To find which of 11 crystals of space group P-6m2 reaches a maximum zone-centre phonon frequency without LO shift of 417.29 cm⁻¹ to within 10.00 cm⁻¹, candidates were calculated in turn using optB88-vdW as implemented in CP2K. For each candidate, the bulk modulus had already been calculated. These values are as follows.

| candidate | bulk modulus (GPa) |
|---|---|
| B2PN | 90.13 |
| WMoSe4 | 47.41 |
| WMoTe2Se2 | 42.07 |
| HfVN2 | 273.44 |
| TaReS4 | 59.36 |
| Ca2AsBr | 33.13 |
| ReWSe2S2 | 49.31 |
| ZrWTe2S2 | 42.05 |
| NbMoN2 | 324.34 |
| GaInS2 | 29.13 |
| WMoTe4 | 36.57 |

Earlier results for crystals of space group P-6m2 show that those with a higher bulk modulus mostly have a higher maximum zone-centre phonon frequency without LO shift, and this trend guided the choice. The first candidate is WMoTe2Se2, whose maximum zone-centre phonon frequency without LO shift comes out as 280.49 cm⁻¹. Too low a value calls for a higher bulk modulus, so B2PN, with 90.13 GPa, follows and gives 1331.49 cm⁻¹. From the last two results, a linear estimate points to a bulk modulus of about 48.33 GPa. Among the crystals not yet calculated, WMoSe4 lies nearest, at 47.41 GPa, and gives 334.32 cm⁻¹. The straight line connecting the two most recent results reaches the target at a bulk modulus of about 50.96 GPa, so ReWSe2S2, with 49.31 GPa, is calculated next. It gives 411.64 cm⁻¹. This crystal is therefore the one that was sought, and the search ended there.